The task is to find the number of layers at which GaInSe2 (R3m) has a band gap of 0.71 eV. A result within 0.05 eV counts. We use PBE+D3(BJ) in CP2K 2026.2. Runs are possible at 1, 2, 3 and 4 layers, and at no other setting.

We start at 4 layers. The result is 0.55 eV. We started at the extreme setting. The value was too low. So we can only move in one direction, and 3 layers comes next. It gives 0.73 eV. That meets the tolerance. No further runs are needed.